# Pressure as a control on the band gap of ScGa2InO6 (P3m1)

Goal: a band gap of 2.233 eV for ScGa2InO6 (P3m1), within 0.010 eV, by choice of pressure. The runs are done with PBEsol in Quantum ESPRESSO. The choice of settings is limited to 0, 2, 4 and 6 GPa.

We start at 0 GPa and obtain 2.006 eV. The first result, taken at an end of the range, was too low. This leaves only one direction open. Running with 4 GPa gives 2.156 eV. The last two runs define a line that meets the target near 6.1 GPa. Running at 6 GPa, the nearest setting, gives 2.228 eV. This meets the target of 2.233 eV within the tolerance, and the search stops.